At which biaxial strain in the (0001) plane does the volume per atom of Ti2BrN (P-6m2) reach 13.61 Å³, within 0.04 Å³? Calculations with PBEsol in VASP 6.6.1 answer this. The available settings are limited to -2, -1, 0, +1 and +2 %.

The first run, at 0 %, gives 13.17 Å³. So far the value was too low. The next setting, +1 %, lies on the side indicated by the fact that stretching a crystal usually gives it more volume. Its result was 13.38 Å³. A straight line through the last two runs reaches the target at about +2.1 %. The nearest available setting, +2 %, gives 13.60 Å³. The value is close enough to the target, so no further run is needed. The search took three runs.

The table below lists all runs described above, in the order in which they were made.

```
strain (%)  volume per atom (Å³)
0                          13.17
1                          13.38
2                          13.60
```